Step by step: setting the lattice parameter a of WMoSe4 (single layer) with the share of Se replaced by S

For WMoSe4 (single layer), we want to find the share of Se replaced by S at which the lattice parameter a comes to 3.1814 Å, within 0.0060 Å. We answer this with calculations using PBEsol in Quantum ESPRESSO. To answer this, we work with a short list of settings: 0, 37.5, 62.5, 75 and 100 %. No other settings can be used for the runs.

We begin at 75 %. This first run gives 3.1715 Å. So far the value is too low. To learn which way to move, we need a second point, and we take it at 100 %. The result is 3.1421 Å. The last two runs define a straight line, and that line reaches the target near 67 %. The closest setting on offer is 62.5 %. It gives 3.1855 Å. This is close enough to the target of 3.1814 Å, so the search ends after three runs.